## Finding the biaxial strain in the (001) plane that gives MoB (Cmcm) the wanted maximum zone-centre phonon frequency without LO shift

Goal: find the biaxial strain in the (001) plane that brings the maximum zone-centre phonon frequency without LO shift of MoB (Cmcm) to 705 cm⁻¹ within 2 cm⁻¹, using r2SCAN calculations in the unnamed code. Runs are available only at -1.6, -0.8, 0, +0.8 and +1.6 %.

A first calculation at 0 % yields 696 cm⁻¹. This is below the target, but one run alone does not show the trend. The second run, at +0.8 %, gives 705 cm⁻¹. That meets the target within tolerance. I ended the search after two runs.